We require the biaxial strain in the (100) plane that brings the mean nearest-neighbour distance of Al5Ga3As5N3 (Cm) to 2.1690 Å (tolerance 0.0005 Å). Runs were made with UPET at the PET-OMat-S level. Only the settings 0, +0.5, +1 and +1.5 % are available for calculation.

We began at +1.5 %, which gives 2.1748 Å. The value so far is too high. Since stretching a crystal usually moves its atoms apart, the next setting is +0.5 %, on the side this indicates. It gives 2.1687 Å. That lies within tolerance, and no further runs are needed. For exactly 2.1690 Å, interpolation between the runs gives a setting of about +0.549 %.